### Reaching a target mean nearest-neighbour distance in Mo (bcc) by varying the pressure

The question: at which pressure does the mean nearest-neighbour distance of Mo (bcc) reach 2.699 Å, within 0.002 Å? Calculations with PET-MAD-S 1.6 in UPET 0.3.1 answer it. Runs are available only at 0, 2.5, 5, 7.5 and 10 GPa.

First run: at 0 GPa, the result is 2.738 Å.

So far the value is too high. We know that pressure usually brings the atoms closer together. The search therefore moves to 2.5 GPa. The result is 2.725 Å.

Draw a straight line through the last two results. It meets the target near 7.5 GPa. We run the nearest setting, 7.5 GPa, and get 2.700 Å.

That result is close enough to the target of 2.699 Å. The search stops here.